Problem: which of 10 crystals that contain barium has a minimum direct gap of 2.77 eV, within 0.10 eV? We calculate the minimum direct gap one candidate at a time, with BLYP in VASP 6.6.1. Before these calculations, all structures had been relaxed with PBEsol. The mean atomic mass of each candidate is already known. It is listed below.

| candidate | mean atomic mass (u) |
|---|---|
| Ba2ZrSnO6 (P4/mmm) | 58.1 |
| Ba8As4H2O (I4/mmm) | 94.4 |
| Ba2ZrTiO6 (P4mm) | 51.0 |
| BaSrTi2O6 (Fm-3m) | 41.7 |
| Ba8P4H2O (I4/mmm) | 82.7 |
| Ba8Bi4H2O (I4/mmm) | 130.2 |
| Ba8Sb4H2O (I4/mmm) | 106.9 |
| Ba2YTaF12 (C222) | 48.3 |
| BaSrZr2O6 (R3m) | 50.3 |
| Ba2ZrPbO6 (P4/mmm) | 66.9 |

Earlier results for crystals that contain barium show a trend. Those with a higher mean atomic mass mostly have a smaller minimum direct gap. We use this to guide the choice.

1. Step 1: calculate Ba2ZrTiO6. The result is 2.53 eV.
2. The result falls short of the target. The next candidate should have a lower mean atomic mass. We take Ba2YTaF12, whose mean atomic mass is 48.3 u, and obtain 4.80 eV.
3. Too high. Next comes BaSrZr2O6, with a higher mean atomic mass of 50.3 u. It yields 3.46 eV.

Step one is to fix the range. By the search rule and the results so far, the mean atomic mass of the wanted crystal lies between 50.3 u and 51.0 u. Step two is to compare the untried candidates with this range. No candidate falls within it. The closest result stays with Ba2ZrTiO6, at 2.53 eV.